Tuning the ionisation energy of LiAlO2 (P4_12_12) through the thickness of a film with (001) faces

The aim of this part of the work was to locate the thickness of a film with (001) faces for which the ionisation energy of LiAlO2 (P4_12_12) equals 7.196 eV within a tolerance of 0.020 eV. The calculations were carried out with HSE06 in VASP 6.6.1. Structural relaxation had been carried out separately with PBEsol before the properties were computed. Since runs are possible only at 4.7, 7.8, 11 and 14.1 Å, the answer is restricted to these values.

Starting at 7.8 Å, we obtain 7.486 eV. Being too high, this result called for a second run to establish the direction of change. At 4.7 Å, we obtain 7.189 eV. This is close enough to the target of 7.196 eV to fall within the tolerance, which ended the search.